Out of 12 crystals that contain aluminium, we want the one with a minimum direct gap of 4.72 eV, within 0.20 eV. Candidates are calculated in turn with LDA, using Quantum ESPRESSO. The crystal structures were relaxed beforehand with PBEsol, a different method from the one used here.

For all candidates the mean atomic mass is known in advance:

| candidate | mean atomic mass (u) |
|---|---|
| Al2GaAs3 (P3m1) | 58.08 |
| ScAl2InN4 (P3m1) | 33.72 |
| ScAlO3 (R3c) | 23.99 |
| ZrAl2PbO6 (P4/mmm) | 44.84 |
| Al5As3P2 (R3m) | 42.16 |
| AlIn3N4 (P-43m) | 53.43 |
| Y2ScAlO6 (R3) | 34.57 |
| Sc5AlN6 (Cm) | 27.98 |
| Al2GaBN4 (I-4) | 23.82 |
| GaAlAs2 (P-4m2) | 61.64 |
| ScAlIn4N6 (P3m1) | 51.27 |
| Al3BAs2P2 (P3m1) | 37.94 |

Among crystals that contain aluminium, a higher mean atomic mass has mostly gone with a smaller minimum direct gap in earlier results. That guides which candidate we try.

First up is Al2GaAs3, which gives 0.92 eV.

Below the target, so a lower mean atomic mass is next: ScAlO3 with 23.99 u. Result: 4.77 eV.

That matches the target 4.72 eV within the tolerance, so this is the crystal we wanted.